## Finding the biaxial strain in the (001) plane at which BaPtSi3 (I4mm) reaches a target density

Here is how I found the biaxial strain in the (001) plane at which BaPtSi3 (I4mm) has a density of 7.370 g/cm³, to within 0.020 g/cm³. All runs were done with rMS-RPBEl in VASP. I should add that I can only run the calculations at -4.5, -3, -1.5 and 0 % and at nothing in between.

I started at 0 % and got 7.081 g/cm³.

Since the value was too low and stretching a crystal usually lowers its density, the sensible next step was −1.5 %. It gave 7.223 g/cm³.

The last two runs, joined by a straight line, point to about −3.1 %. I ran the nearest setting available, −3 %, which came out at 7.364 g/cm³.

Since this lies within the tolerance, the search was complete after three runs.